For LiGaSeS (I2_12_12_1), the task is to locate the biaxial strain in the (001) plane that gives a strain normal to the plane of 0.89 %, with a tolerance of 0.20 %. The runs are done with PBEsol in the unnamed code. We cannot choose the setting freely, because runs are possible only at -1.5, -0.75, +0.75 and +1.5 %.

We start at -1.5 % and obtain 1.90 %.

As a crystal that is stretched in a plane usually gets thinner across it, and the present value is too high, the search moves towards +0.75 %. With this setting we obtain -0.98 %.

From a straight line through the two latest points, the target should lie near -0.71 %. The closest setting available, -0.75 %, yields 0.96 %.

This is within the tolerance of the target, so the search ends here.